**A search over pressure for a chosen density of MoSeS (R3m)**

For MoSeS (R3m), the question was at which pressure its density would equal 6.66 g/cm³, to within 0.02 g/cm³. Runs with PBE+D3(BJ) in VASP were made to answer it. The calculations were restricted to the settings 0, 1, 2, 3 and 4 GPa, and no other values were accessible.

The first run, at 0 GPa, gave 6.26 g/cm³.

The value so far was too low. Since pressure raises the density, the next run used 1 GPa, which gave 6.38 g/cm³.

A linear estimate from the last two runs put the target at about 3.3 GPa, so the next run was made at the nearest available setting, 3 GPa. It gave 6.57 g/cm³.

A straight line through the last two runs reached the target at about 3.9 GPa. The nearest available setting was 4 GPa, which gave 6.65 g/cm³.

That value was close enough to 6.66 g/cm³, and no further runs were made. In total the search took four runs.